**Dependence of the band gap of Si2CN4 (Aea2) on the biaxial strain in the (001) plane**

A search was made for the biaxial strain in the (001) plane at which the band gap of Si2CN4 (Aea2) equals 4.088 eV to within 0.010 eV, using PBE as implemented in VASP. Calculations are available only at 0, +1.2, +2.4 and +3.6 %, so the search is confined to these settings.

At 0 %, the initial run yields 4.370 eV.

With the first run placed at one end of the range of settings and its result too high, the remaining candidates all lay on one side, and the following run, at +2.4 %, gave 4.287 eV.

The previous step fell short of the target, so the setting was taken further, to +3.6 %, where the value is 4.094 eV.

That result falls within the tolerance, which brought the search to an end.

The following table gathers all of the runs described above, arranged in the order in which they were made.

| strain (%) | band gap (eV) |
|---|---|
| 0 | 4.370 |
| 2.4 | 4.287 |
| 3.6 | 4.094 |